The question in this part is which of 12 crystals of three elements has a longitudinal speed of sound of 7.361 km/s, within 0.100 km/s, where the longitudinal speed of sound is calculated for one candidate at a time with PET-OMat-S in UPET. For each candidate, the mean atomic mass is already known, as shown in the table below.

```json
[
  {"candidate": "Al5As3P2", "structure": "I-4m2", "mean atomic mass (u)": 42},
  {"candidate": "Sc2Ga8Cu", "structure": "P4/mmm", "mean atomic mass (u)": 65},
  {"candidate": "TaMoC2", "structure": "P-3m1", "mean atomic mass (u)": 75},
  {"candidate": "Ga3P2N", "structure": "P3m1", "mean atomic mass (u)": 48},
  {"candidate": "HfZnO3", "structure": "R-3", "mean atomic mass (u)": 58},
  {"candidate": "TiNi4W", "structure": "F-43m", "mean atomic mass (u)": 78},
  {"candidate": "Pb3Se2S", "structure": "C2/m", "mean atomic mass (u)": 135},
  {"candidate": "Co2CuAg", "structure": "P-6m2", "mean atomic mass (u)": 72},
  {"candidate": "NiPd2Rh", "structure": "Pmm2", "mean atomic mass (u)": 94},
  {"candidate": "Si3GeC2", "structure": "P3m1", "mean atomic mass (u)": 30},
  {"candidate": "Sc5In3N8", "structure": "Pmm2", "mean atomic mass (u)": 43},
  {"candidate": "TaNb2B2", "structure": "P4/mbm", "mean atomic mass (u)": 78}
]
```

Among crystals of three elements, previous results suggest that when the mean atomic mass is higher, the longitudinal speed of sound is mostly lower, so this relation was used to select candidates.

The first candidate is Pb3Se2S, whose longitudinal speed of sound comes out as 3.200 km/s. This is too low, so the next candidate should have a lower mean atomic mass: Ga3P2N, with a mean atomic mass of 48 u, which gives 5.935 km/s. As this is too low, a crystal with a lower mean atomic mass was needed, so Si3GeC2 (mean atomic mass of 30 u) came next and gave 7.332 km/s. This meets the target of 7.361 km/s within the tolerance, so the search ends with this crystal after three runs.